This entry records the search for the share of P replaced by Te at which the lattice parameter b of Au2P3 (C2/m) reaches 14.6082 Å, within 0.0300 Å. Each run is a PET-OMat-S+D3(BJ) calculation performed in UPET 0.3.1. Calculations are available only at the following settings: 0, 5.56, 8.33 and 16.67 %.

The initial setting is 8.33 %, and the corresponding result is 14.7013 Å.

The value is too high, and one run alone does not indicate how the setting should change. A second calculation at 16.67 % yields 15.1187 Å.

A straight line through the last two runs reaches the target at about 6.5 %. The nearest available setting is 5.56 %, which gives 14.6140 Å.

This lies within the tolerance around the target of 14.6082 Å, and the search ends after three runs.